Goal: a mean nearest-neighbour distance of 2.9297 Å, within 0.0400 Å, among 15 crystals of three elements. Method: PET-MAD-S 1.6 in UPET, applied to one candidate after another. We already know the mean atomic mass of every candidate. It is listed below:

```
candidate          mean atomic mass (u)
TlCuO2 (P6_3/mmc)                    75
Li2CdGe (Heusler)                    50
Ga4Sb3As (P-43m)                     90
TiSiO4 (Cmmm)                        23
Cd2TeSe (P-3m1)                     108
Na6AsN (P-6m2)                       28
Nb6AlAs (Pm-3)                       82
TaSbC2 (P3m1)                        82
Tl2SnF6 (Fm-3m)                      71
NaSi2N3 (Cmc2_1)                     20
Cs2HgTe2 (Pbam)                     144
CdSnAs2 (R-3m)                       95
LiAuS (P6_3/mmc)                     79
Si3GeC4 (P3m1)                       26
TaNbP2 (P3m1)                        84
```

Earlier results on crystals of three elements help here. Where the mean atomic mass is higher, the mean nearest-neighbour distance is mostly larger. The next candidate is chosen on this basis.

We start with LiAuS. The result is 2.6176 Å. Too low. The next choice is Cd2TeSe, whose mean atomic mass is higher, at 108 u. Its result is 2.9270 Å. This crystal is the one sought. The search took two runs.